At which thickness of a film with (100) faces does the surface energy of TaNbN2 (Imm2) come to 2.81 J/m², within 0.01 J/m²? This is found out here by a series of calculations with SevenNet-l3i5, carried out in SevenNet. The choice of settings is limited, since a run can be set up only at 4.4, 5.9, 7.4 and 8.9 Å.

To begin with, a calculation is made at 5.9 Å. It gives 2.79 J/m². So far the value is too low. One run is not enough to show which way to go, so the calculation is repeated at 7.4 Å, giving 2.66 J/m².

Since the last step went the wrong way, a setting on the other side is tried next: 4.4 Å. This gives 2.81 J/m². The required accuracy has been reached, and the search is finished with three runs.